### V3In3N8 (P-6): setting the mean nearest-neighbour distance by changing the biaxial strain in the (0001) plane

At which biaxial strain in the (0001) plane does the mean nearest-neighbour distance of V3In3N8 (P-6) reach 1.8495 Å, within 0.0005 Å? Calculations with PET-OMat-S+D3(BJ) in UPET 0.3.1 answer this. Only the values -2.4, -1.6, -0.8 and 0 % can be sampled in the calculations.

The starting point is 0 %. It gives 1.8562 Å. The last value was too high. It is known that stretching a crystal usually moves its atoms apart. This points to -1.6 % as the next setting. The run gave 1.8495 Å. The value is within the tolerance. No further runs are needed. The search took two runs.